To find which of 9 crystals of four elements came to a formation energy of −0.3272 eV/atom, within 0.0700 eV/atom, candidates were calculated singly in VASP with optB86b-vdW.

Earlier calculations had given the mean nearest-neighbour distance for each candidate, listed in the table below.

| candidate | structure | mean nearest-neighbour distance (Å) |
|---|---|---|
| Mn3GaCo3Ge | P4mm | 2.4501 |
| Co2Ni2Si3Ge | Pm | 2.2825 |
| CdSiAsP | I2_12_12_1 | 2.3787 |
| TaCd2SbAs4 | Pmm2 | 2.5684 |
| Hf3Mo3C2N4 | P3m1 | 2.2214 |
| Y2Sc5GaN8 | C222 | 2.2506 |
| Ti3Co3Si2Ge | P-62m | 2.4066 |
| Al3Ga3WO12 | R3 | 1.8985 |
| RbWN2F | P4/mmm | 2.1898 |

The search was guided by a trend seen earlier for crystals of four elements: where the mean nearest-neighbour distance was larger, the formation energy was mostly higher as well. For the first candidate, TaCd2SbAs4, the result was 0.1225 eV/atom. A candidate with a smaller mean nearest-neighbour distance was needed because the result was too high. Mn3GaCo3Ge, with 2.4501 Å, gave −0.0696 eV/atom. A straight line through the last two results put the target at a mean nearest-neighbour distance of about 2.2915 Å. Of the remaining candidates, Co2Ni2Si3Ge came nearest, at 2.2825 Å, and it gave −0.4608 eV/atom. From the last two results, a straight line gave a mean nearest-neighbour distance of about 2.3397 Å for the target. CdSiAsP, at 2.3787 Å, was the nearest remaining crystal and gave −0.1290 eV/atom. The search stopped at this point. Its guiding rule, applied to the results obtained so far, pointed to a mean nearest-neighbour distance between 2.2825 Å and 2.3787 Å. No untried candidate had a mean nearest-neighbour distance in that interval. The nearest value found was −0.4608 eV/atom, for Co2Ni2Si3Ge.